## Lattice parameter c of HfSi3O8 (Fmm2) as a function of pressure

We asked at which pressure the lattice parameter c of HfSi3O8 (Fmm2) reaches 13.4935 Å, to within 0.0200 Å, and answered this with PBE calculations in CP2K 2026.2. Only the settings 0, 1.5, 3 and 6 GPa are accessible in these calculations.

A first run at 0 GPa gives 13.8955 Å.

Our value is too high. We know that pressure usually shortens the lattice parameters, so the next setting to try is 3 GPa, and it yields 13.7195 Å.

Fitting a straight line to the last two points gives an estimate of about 6.9 GPa. The next run is at the nearest available setting, 6 GPa, and gives 13.4918 Å.

This is within the tolerance, so the search is complete.